### AsS2 (P2_1): reaching a target gap between filled and empty levels by varying the share of S replaced by Te

The aim is a gap between filled and empty levels of 0.932 eV for AsS2 (P2_1), within 0.007 eV, by changing the share of S replaced by Te. Each setting was calculated with rVV10, using the unnamed code. Since the calculations can only be done at 0, 2.08, 3.12 and 6.25 %, the question really comes down to which of these settings gets closest.

A first run at 0 % gives 1.127 eV. Starting at an extreme setting has a useful consequence here: the value was too high, so every remaining candidate lies on the same side. The next run used 3.12 % and returned 0.949 eV. This is closer, but still short of the target. So I went on to 6.25 %, which gives 0.931 eV. That is close enough to 0.932 eV, so no further runs were needed. By interpolation between the runs, the setting for exactly 0.932 eV is about 6.08 %.